Search over biaxial strain in the (110) plane for a target band gap in ZrCoBi (half-Heusler)

At which biaxial strain in the (110) plane does the band gap of ZrCoBi (half-Heusler) come to 0.990 eV, within 0.020 eV? We answer this with LDA runs in VASP. Before these calculations, another method, r2SCAN, relaxes the crystal structures. We can run the calculations only at 0, +1.5, +3 and +4.5 %.

First run at +1.5 %: 0.919 eV. Too low so far, and the direction is unclear from a single run. We add a run at +4.5 %: 0.632 eV.

Wrong direction. The next run at 0 %, on the opposite side, gives 0.989 eV. With 0.989 eV at 0 %, the 0.990 eV target is met after three runs.